## Matching a set change in volume per atom within a group of lead-doped crystals

The search looks among 15 lead-doped crystals for one with a change in volume per atom of 0.821 %, within 0.200 %. Each candidate is calculated in turn with HSE06 in the unnamed code.

Earlier calculations provide the distance to the site's neighbours of all candidates. They are collected in the table below.

| candidate | crystal structure | defect | mean distance to neighbours (Å) |
|---|---|---|---|
| SrTiO3 | I4/mcm | Pb-doped, cell of 40 atoms | 2.0926 |
| CdGeP2 | I-42d | Pb-doped, cell of 40 atoms | 2.8026 |
| GeO2 | P4_2/mnm | Pb-doped, cell of 24 atoms | 2.0784 |
| V | bcc | Pb-doped, cell of 54 atoms | 2.7846 |
| CaF2 | fluorite | Pb-doped, cell of 48 atoms | 2.5030 |
| Ga4GeO8 | C2/m | Pb-doped, cell of 26 atoms | 2.2483 |
| In3Pd2 | P-3m1 | Pb-doped, cell of 30 atoms | 2.8064 |
| TaNO | C2/m | Pb-doped, cell of 48 atoms | 2.2622 |
| Cu2AgPS4 | Pmn2_1 | Pb-doped, cell of 32 atoms | 2.7577 |
| SrAl4O7 | C2/c | Pb-doped, cell of 48 atoms | 2.1823 |
| GaInTe2 | I4/mcm | Pb-doped, cell of 32 atoms | 3.5352 |
| CuSn2Sb3 | Cc | Pb-doped, cell of 36 atoms | 2.9161 |
| Ca2SnO4 | Pbam | Pb-doped, cell of 28 atoms | 2.1842 |
| AlRu | CsCl type | Pb-doped, cell of 32 atoms | 2.8006 |
| Cu2ZnSnS4 | I-4 | Pb-doped, cell of 32 atoms | 2.7554 |

For lead-doped crystals, earlier results link a larger distance to the site's neighbours with a smaller change in volume per atom in most cases. The choice of the next candidate followed this rule.

The first calculation, for Pb-doped CaF2, gives 1.812 %. The result is above the target. So the next candidate has a larger distance to the site's neighbours: Pb-doped Cu2ZnSnS4, at 2.7554 Å. It gives 3.971 %. Pb-doped Cu2ZnSnS4 does not follow the rule of thumb. Its result lies further from the target. Other factors besides the distance to the site's neighbours play a part. The search continues. Since the value is above the target, Pb-doped GaInTe2 is chosen next for its larger distance to the site's neighbours of 3.5352 Å. It yields -0.676 %. This is too low. A crystal with a smaller distance to the site's neighbours is next. This is Pb-doped CuSn2Sb3, with a distance to the site's neighbours of 2.9161 Å. It gives 0.451 %. By a linear estimate, the target lies at a distance to the site's neighbours of about 2.7128 Å. The nearest candidate left is Pb-doped Cu2AgPS4 (2.7577 Å). It gives 5.170 %. From the last two results, a linear estimate gives a distance to the site's neighbours of about 2.9037 Å. The next candidate is Pb-doped In3Pd2, with 2.8064 Å. It gives 0.872 %. At 0.872 %, Pb-doped In3Pd2 meets the target of 0.821 %. This took six runs in all.